The question addressed here is at which biaxial strain in the (001) plane the maximum atomic spin moment of BaSrRu2O6 (Imm2) reaches 0.99 μB, within 0.01 μB, and it is answered by WC calculations in SIESTA 5.4.2. The geometries were not relaxed anew here, but taken from an earlier relaxation with LDA. Calculations are available only at -2, -1, 0, +1 and +2 %, so the answer can be given only in terms of these settings.

Starting at 0 %, the first run returns 1.06 μB. With the value too high and only one point available, it is unclear which way the setting should move, so a further run is made at +2 %, where the result is 1.09 μB. Since the step went in the wrong direction, a run on the opposite side, at -2 %, follows. It gives 0.99 μB. Since this agrees with the target of 0.99 μB within the tolerance, no further runs are needed.

All of the calculations mentioned in this section are gathered in the following table, which preserves the order in which they were made.

| strain (%) | max. spin moment of an atom (μB) |
|---|---|
| 0 | 1.06 |
| 2 | 1.09 |
| -2 | 0.99 |